Our task is to find the biaxial strain in the (100) plane that brings the mean nearest-neighbour distance of Al3In2P5 (Imm2) to 2.4213 Å, within 0.0030 Å. Each trial is a calculation with PBEsol, run in Quantum ESPRESSO 7.5. The available settings are limited to -2, -1, 0, +1 and +2 %. Other settings cannot be computed.

We start at 0 %. The result is 2.3932 Å. Here the result is too low. Since stretching a crystal usually moves its atoms apart, we can tell where to look rather than guess. The next run uses +1 %, and it yields 2.4071 Å. Following the straight line through the last two runs leads to about +2.0 %. So the next run is at +2 %, which yields 2.4206 Å. That is close enough to 2.4213 Å, and we can stop here.